Which of 12 crystals of three elements has a longitudinal speed of sound of 3.670 km/s, within 0.100 km/s? The longitudinal speed of sound is calculated for one candidate at a time with SevenNet-0 in SevenNet.

Known values of mean atomic mass for the candidates:

| candidate | structure | mean atomic mass (u) |
|---|---|---|
| NiSnSb2 | R3m | 105.23 |
| WSiC2 | Cm | 58.99 |
| Pb2SeS | P-3m1 | 131.36 |
| NiCuRh | I4mm | 75.05 |
| DyScTe2 | R-3m | 115.66 |
| HoPtBi | P4_2/mmc | 189.66 |
| RbCdF3 | cubic perovskite | 50.97 |
| CrMoC2 | R-3m | 42.99 |
| Cu3AgO2 | R-3m | 55.08 |
| Mn5In6Co | Immm | 85.21 |
| MnCo2Pd5 | Cmmm | 88.11 |
| HfGeN2 | P4/mmm | 69.78 |

For crystals of three elements, previous results link a higher mean atomic mass to a lower longitudinal speed of sound in most cases, which informs the next choice. The first candidate is NiCuRh, with a calculated longitudinal speed of sound of 5.585 km/s. This is too high, so the next candidate has a higher mean atomic mass: Pb2SeS, with 131.36 u. It gives 3.093 km/s. A straight line through the last two results puts the target at a mean atomic mass of about 118.32 u. Of the remaining candidates, DyScTe2 comes nearest, with 115.66 u. It gives 3.536 km/s. A linear estimate from the last two results gives a mean atomic mass of about 110.91 u. The closest remaining candidate is NiSnSb2 (105.23 u), which yields 3.092 km/s. NiSnSb2 does not follow the rule of thumb: its result moved away from the target. Other factors besides mean atomic mass play a part. Since the value is below the target, a candidate with a lower mean atomic mass follows: Mn5In6Co, at 85.21 u. Result: 3.637 km/s. It matches the target of 3.670 km/s. Search complete after five runs.